At which biaxial strain in the (001) plane does the band gap of MgSn5O6 (P4mm) come to 0.53 eV? The tolerance is 0.04 eV. Runs are done with r2SCAN+D3(BJ) in VASP 6.6.1. Relaxation of the structures preceded these runs and used PBE+D3(BJ). The choice is limited to -1.2, 0, +1.2 and +2.4 %. Runs at other settings are not possible.

Run 1, at +2.4 %: 0.97 eV. An extreme setting was used for the first run. The value it gave was too high. The search can only move one way from there. 0 % came next. It gave 0.60 eV.

Not far enough yet. Going on to −1.2 % gives 0.40 eV. No setting reaches the target of 0.53 eV. The neighbouring settings −1.2 % and 0 % give results on either side of it. Neither result is within the tolerance. The closer one is 0 %, with 0.60 eV. A straight line between the two results reaches the target at about −0.4 %.